Target: a volume per atom of 29.09 Å³ for Cs2InAgCl6 (Fm-3m), within 0.02 Å³, reached by adjusting the strain along [111] under uniaxial stress. Each run is a MACE-MPA-0+D3(BJ) calculation in MACE 0.3.16. Only the settings -2, -1, 0, +1 and +2 % can be used for runs.

A first run at 0 % gives 29.30 Å³.
The value so far is too high. Since stretching a crystal usually gives it more volume, -2 % was run next. It gave 29.10 Å³.
This is close enough to the target. The search was completed in two runs.